At which biaxial strain in the (010) plane does the band gap of Sc4InN5 (Immm) reach 0.647 eV, within 0.001 eV? I answer this with PBE calculations in FLEUR. In this workflow I am limited to the settings -1.6, -0.8, 0, +0.8 and +1.6 %.

Starting at 0 %, I get 0.618 eV. Since the result is too low and one point does not show the direction, I add a run at +0.8 %. It yields 0.584 eV. The straight line through the last two results crosses the target at about -0.68 %. At the nearest setting, -0.8 %, I get 0.647 eV. With that, the target is met and no further runs are needed.